## A target bulk modulus among crystals that contain selenium

The question: which of 10 crystals that contain selenium has a bulk modulus of 36 GPa, within 1 GPa? The bulk modulus is calculated with vdW-DF-cx in SIESTA, one candidate at a time.

For each candidate, earlier calculations provide the volume per atom. These values are collected below.

| candidate | structure | volume per atom (Å³) |
|---|---|---|
| InSe | R3m | 29.78 |
| CdSn2Se2S | P3m1 | 24.84 |
| HfSe2 | CdI2 type | 24.30 |
| RbSr3AsSe2 | P4/mmm | 35.89 |
| CdHgSeS | P3m1 | 26.72 |
| MgSe | wurtzite | 27.05 |
| GePbSeS | R3m | 24.54 |
| Cd4Te3Se | P-43m | 32.65 |
| LuSe | rock salt | 21.86 |
| Sc2GaInSe6 | R3 | 24.09 |

Earlier results on crystals that contain selenium help here. Where the volume per atom is larger, the bulk modulus is mostly lower. The next candidate is chosen on this basis. We calculate CdHgSeS first. Its bulk modulus is 63 GPa. The last result is too high. So the next candidate has a larger volume per atom: Cd4Te3Se, at 32.65 Å³. It gives 47 GPa. Above the target, so we move to a larger volume per atom. RbSr3AsSe2 (35.89 Å³) yields 34 GPa. The search ends here without a match. From the results so far and the rule that guided the search, the wanted crystal should have a volume per atom between 32.65 Å³ and 35.89 Å³. None of the untried candidates has a volume per atom in that range. The closest result was that of RbSr3AsSe2, at 34 GPa.